### Films that contain carbon: picking a crystal with the desired ionisation energy

There are 12 films that contain carbon to choose from, and the goal is an ionisation energy of 5.818 eV within 0.100 eV. Candidates are calculated in turn with PBEsol in VASP 6.6.1. For each candidate, the mean nearest-neighbour distance from earlier calculations is as follows.

| candidate | crystal structure | film | mean nearest-neighbour distance (Å) |
|---|---|---|---|
| HfC(10-10) | P6_3mc | 9.8 Å | 2.128 |
| TaSi2C3(11-20) | P3m1 | 6.3 Å | 1.857 |
| Si2GeSnC2(11-20) | P3m1 | 5.2 Å | 1.969 |
| Si4GeC(010) | Imm2 | 3.6 Å | 2.066 |
| KLaC2O6(010) | Cm | 7.8 Å | 1.536 |
| SiSnC(11-20) | P3m1 | 3.6 Å | 2.014 |
| SrCO3(001) | Pnma | 4.2 Å | 1.527 |
| Li2CO3(001) | C2/c | 11.2 Å | 1.488 |
| CsCSN(100) | Pnma | 4.0 Å | 1.757 |
| Rb4PdPtC4(11-20) | P-3m1 | 10.7 Å | 2.076 |
| Si2GeC(11-20) | R3m | 3.5 Å | 1.937 |
| In2TeC(11-20) | R3m | 7.9 Å | 2.322 |

In earlier results for films that contain carbon, the mean nearest-neighbour distance and the ionisation energy mostly move in opposite directions. A larger mean nearest-neighbour distance therefore points to a lower ionisation energy, and that guides the choice.

1. The first candidate is Rb4PdPtC4(11-20), with an ionisation energy of 2.255 eV.
2. The last result lies below the target. Going to a smaller mean nearest-neighbour distance, the choice is Li2CO3(001) with 1.488 Å, giving 6.110 eV.
3. A linear estimate from the last two points places the target near a mean nearest-neighbour distance of 1.533 Å. The nearest candidate left is KLaC2O6(010) (1.536 Å), which gives 6.371 eV.
4. The value for KLaC2O6(010) went away from the target despite its mean nearest-neighbour distance, so that property alone does not settle it. The search goes on from here. To bring the value down, the next candidate has a larger mean nearest-neighbour distance: CsCSN(100) (1.757 Å). The result is 5.876 eV.

That result is within the tolerance of the target, so this is the crystal the search was after.